# Target band gap of BP (wurtzite): scan over biaxial strain in the (0001) plane

The task was to find the biaxial strain in the (0001) plane at which the band gap of BP (wurtzite) reached 0.96 eV, within 0.01 eV. This was answered with calculations using PBEsol in Quantum ESPRESSO. Runs could be carried out only at -1, 0, +1 and +2 %.

We started at 0 %, which gave 0.83 eV. This came out too low, but one run alone did not show the direction, so a second run followed at +2 %, giving 0.98 eV. With the target lying between the runs at 0 % and +2 %, the next setting was +1 %. The result was 0.96 eV. That result was close enough to 0.96 eV, so the search stopped after three runs.

For reference, the runs described above are given below in the order in which they were performed.

```
strain (%)	band gap (eV)
0	0.83
2	0.98
1	0.96
```